## Adjustment of the uniaxial stress of TiNbSi3Ge (C2) through the strain along [100] under uniaxial stress

The question addressed here is which strain along [100] under uniaxial stress yields a uniaxial stress of 1.73 GPa for TiNbSi3Ge (C2), within 0.30 GPa. It is answered by PBEsol calculations in Quantum ESPRESSO. The set of settings for which runs are possible is limited to -1, -0.5, +0.5 and +1 %.

The first calculation, at -0.5 %, gives -1.66 GPa. It is known that more stretching needs more tensile stress. With the value so far too low, +0.5 % was therefore calculated next, giving 1.63 GPa. The result therefore agrees with the target of 1.73 GPa within the tolerance, so no further runs were made. In total, two runs were required.